**Exercise: searching crystals that contain aluminium for a wanted density of states near the Fermi level**

The task is to find, among 13 crystals that contain aluminium, a crystal whose density of states near the Fermi level is 0.65 states/eV per atom. A deviation of 0.04 states/eV per atom is allowed. The calculations use LDA (VWN) in FLEUR, one crystal after another. Structure relaxation was done earlier, with r2SCAN.

The mean atomic mass is known in advance for each crystal. Here are the values.

\begin{tabular}{lr}
\hline
candidate & mean atomic mass (u) \\
\hline
LiAl3 (Cu3Au type) & 22 \\
Al2CuRh (P4mm) & 55 \\
Nb2AlCu (Pmmm) & 69 \\
Hf2Al3Rh (R-3m) & 90 \\
Nb6AlGa (Pm-3) & 82 \\
AlRe3 (Cmcm) & 146 \\
AlGaRu2 (Heusler) & 75 \\
Al3Ir (R-3m) & 68 \\
Hf2Al3Ni (R-3m) & 83 \\
Al5Ag (P4/mmm) & 40 \\
AlNi (P4/mmm) & 43 \\
Al2Ir (antifluorite) & 82 \\
Nb6AlPb (Pm-3) & 99 \\
\hline
\end{tabular}

Among crystals that contain aluminium, a higher mean atomic mass mostly goes with a higher density of states near the Fermi level. This is known from earlier results, and it guides our choice. First we calculate Al5Ag. This gives 0.37 states/eV per atom. Too low. We move to a higher mean atomic mass and choose Al3Ir (68 u). This gives 0.40 states/eV per atom. This is too low. So we pick a crystal with a higher mean atomic mass: Hf2Al3Rh, with 90 u. It gives 0.82 states/eV per atom. We are too high. A crystal with a lower mean atomic mass should help. AlGaRu2 has 75 u and gives 0.83 states/eV per atom. For AlGaRu2 the value moved the wrong way. The rule of thumb fails here. The mean atomic mass alone does not decide the result. We continue. We are too high. A crystal with a lower mean atomic mass should help. Nb2AlCu has 69 u and gives 0.66 states/eV per atom. This matches the target of 0.65 states/eV per atom, so this crystal is the answer.